The question is which share of Si replaced by Sn brings the volume per atom of HfSi3O8 (C2) to 19.904 Å³, within 0.400 Å³. Calculations with PBE in VASP 6.6.1 answer it. Runs are possible only at 0, 33.3, 66.7 and 100 %.

The first run, at 0 %, gives 18.322 Å³. The first setting lay at the edge of the range. The resulting value was too low. The search could only continue in one direction. It continued with 66.7 %. The value there is 22.112 Å³. A straight line through the last two runs reaches the target near 28 %. The nearest available setting is 33.3 %. It gives 19.984 Å³. This is within the tolerance. The search ends.

Below is the full list of runs, from first to last.

```
share replaced (%)  volume per atom (Å³)
0                                 18.322
66.7                              22.112
33.3                              19.984
```